Which of 15 crystals that contain fluorine has a band gap of 8.0 eV, within 0.3 eV? To answer this, the band gap is calculated for one candidate at a time with r2SCAN in the unnamed code.

Known from earlier calculations, the volume per atom of the candidates is as follows.

```
candidate                 volume per atom (Å³)
KH3F4 (R-3c)                              11.3
CaH2F4 (Fddd)                             10.5
NaF (CsCl type)                           10.9
PbF2 (Pnma)                               15.9
RbBiF6 (R-3)                              16.7
BiF3 (ReO3 type)                          23.2
KF (zinc blende)                          25.3
KGeF3 (cubic perovskite)                  16.9
KHF2 (I4/mcm)                             13.3
BaMgSbF (P4/nmm)                          26.1
BaF2 (fluorite)                           19.8
BaZnPF (P4/nmm)                           20.4
Sc2F (P4_2/nmc)                           19.6
Na2IF (R-3m)                              22.2
K2IF (R-3m)                               29.8
```

Among crystals that contain fluorine, a larger volume per atom has mostly gone with a smaller band gap in earlier results. The choice of candidate follows this.

As a starting point, Sc2F is calculated, giving a band gap of 0.0 eV. Since the result falls short of the target, the next candidate is CaH2F4, with a smaller volume per atom of 10.5 Å³. Its result is 8.7 eV. According to a linear estimate from the last two results, the target corresponds to a volume per atom of about 11.2 Å³. The nearest remaining candidate is KH3F4, at 11.3 Å³, which yields 8.6 eV. The value is above the target. Moving to a larger volume per atom, the search turns to KHF2 (13.3 Å³), which gives 8.0 eV. With this value inside the tolerance, the search is complete after four runs.